It was to be found at which pressure the lattice parameter a of LiInCuS3 (Imm2) comes to 3.4359 Å, within 0.0070 Å. For this, calculations were run with PBEsol in CP2K. Runs can only be carried out at the following settings: 0, 1.5, 3, 4.5 and 6 GPa.

At 0 GPa, the first run gave 3.5386 Å.

It is known that pressure usually shortens the lattice parameters. With the current value too high, the search was therefore moved to 1.5 GPa, where 3.4921 Å was found.

From a straight line through the last two runs, the target is expected at about 3.3 GPa. The closest available setting is 3 GPa, and it gave 3.4512 Å.

The step brought the value closer, but not close enough, so 4.5 GPa was tried next, further in the same direction. It gave 3.4148 Å.

The search ended without a suitable setting. The results for 3 GPa and 4.5 GPa, which are neighbours among the available settings, enclose the target of 3.4359 Å, yet both lie outside the tolerance. 3 GPa comes closest, at 3.4512 Å, and linear interpolation between the two gives about 3.6 GPa for the target.